The question for Zn3BeS4 (P3m1) is which biaxial strain in the (11-20) plane gives a strain normal to the plane of -1.32 % within 0.20 %. Runs with r2SCAN in VASP 6.6.1 settle it. Calculations can be done at -2, -1, +1 and +2 % only, which sets the resolution of the answer.

Starting from -1 %, the calculation returns 0.81 %.

Setting +1 % is tried next and gives -0.76 %. The choice follows from the last result being too high, since a crystal that is stretched in a plane usually gets thinner across it.

A straight line through the last two runs reaches the target at about +1.7 %. The nearest available setting is +2 %, which gives -1.45 %.

That meets the target of -1.32 % within the tolerance. The search ends after three runs.